This section identifies which of 15 crystals that contain zirconium has a volume per atom of 14.6 Å³, within 0.6 Å³. The volume per atom is calculated for one candidate at a time with vdW-DF-C09 in SIESTA. For each candidate, the mean atomic mass is available in advance:

| candidate | structure | mean atomic mass (u) |
|---|---|---|
| ZrTiPb2O6 | P4mm | 65 |
| ZrHfW2Mo2 | Imm2 | 138 |
| BaZrAl2O6 | P4/mmm | 38 |
| ZrTe2 | R-3m | 115 |
| ZrHfNbN3 | Imm2 | 67 |
| ZrTi3N4 | Pm-3m | 36 |
| Zr3Ti3Hg2 | R32 | 102 |
| PbZrO3 | cubic perovskite | 69 |
| ZrTi2Pb3O9 | Pmm2 | 64 |
| ZrHf2SnSe8 | P2/m | 100 |
| ZrHf2SnS8 | P2/m | 69 |
| Ba2ZrTiO6 | Fm-3m | 51 |
| CaZrSnPbO6 | F-43m | 55 |
| Zr5C2N3 | R-3m | 52 |
| ZrMo2 | cubic Laves | 94 |

Earlier calculations on crystals that contain zirconium indicate that mean atomic mass and volume per atom mostly rise together: a higher mean atomic mass usually accompanies a larger volume per atom. The candidates are chosen accordingly.

1. ZrMo2 is taken first and gives 17.9 Å³.
2. Since the result is too high, PbZrO3 is chosen next for its lower mean atomic mass (69 u). Its calculation yields 14.3 Å³.

This crystal is therefore the one sought, and the search ends.